The aim is to find the thickness of a film with (110) faces giving RbCl (CsCl type) a minimum direct gap of 5.573 eV, accurate to 0.006 eV. Each run is an HSE06@PBE calculation in GPAW 26.7.0. Structures were not relaxed in these runs but taken from a prior relaxation with PBEsol. The set of possible runs is fixed: 8.2, 11, 13.7 and 16.5 Å.

We start at 11 Å, which gives 5.535 eV. That is too low, and a single run does not show which way to go, so a second run is made at 16.5 Å. It gives 5.575 eV. This meets the target of 5.573 eV within the tolerance, so no further runs are needed.